The question addressed by these PBEsol calculations in the unnamed code is at which pressure the mean nearest-neighbour distance of ThAu2 (P6/mmm) equals 2.887 Å, within a tolerance of 0.002 Å. Only the settings 0, 1.5, 3, 4.5 and 6 GPa were available for the runs.

We start at 0 GPa, where the calculation yields 2.900 Å.

At this point the result is too high. It is known that pressure usually brings the atoms closer together. This points the search toward 3 GPa, where the value is 2.884 Å.

With the target enclosed by the runs at 0 GPa and 3 GPa, the next calculation is placed at 1.5 GPa, where the result is 2.892 Å.

Both neighbouring settings, 1.5 GPa and 3 GPa, miss the tolerance, although the target of 2.887 Å lies between their results. The search therefore reports 3 GPa as the closest, with 2.884 Å. Interpolating linearly between the two results gives an estimate of about 2.4 GPa.